**Search over biaxial strain in the (0001) plane for a target density in AlBN2 (R3m)**

This search aimed to find the biaxial strain in the (0001) plane that brings the density of AlBN2 (R3m) to 3.348 g/cm³, within 0.010 g/cm³. All runs used LDA in SIESTA. Only the settings -1.5, 0, +1.5 and +3 % were available for the runs.

The first run, at 0 %, gave 3.431 g/cm³. Because stretching a crystal usually lowers its density and the last result was too high, the next setting followed directly: +3 %. Its run gave 3.258 g/cm³. The last two runs, joined by a straight line, pointed to about +1.4 %. The next run was at +1.5 %, the nearest available setting, and gave 3.343 g/cm³. This was within the tolerance, so the search ended after three runs.

The following table lists the runs in the order in which they were done.

| strain (%) | density (g/cm³) |
|---|---|
| 0 | 3.431 |
| 3 | 3.258 |
| 1.5 | 3.343 |